The aim is to find the biaxial strain in the (100) plane at which the mean nearest-neighbour distance of CuBSe2 (I-42d) reaches 2.1628 Å, to within 0.0005 Å. Calculations with HSE06 in VASP are used for this. Calculations are restricted to -0.5, 0, +0.5 and +1 %, with no values in between.

A first run at 0 % yields 2.1597 Å. The value so far is too low. Since stretching a crystal usually moves its atoms apart, the next setting is +0.5 %, which gives 2.1626 Å. That meets the target of 2.1628 Å within the tolerance, and the search stops after two runs.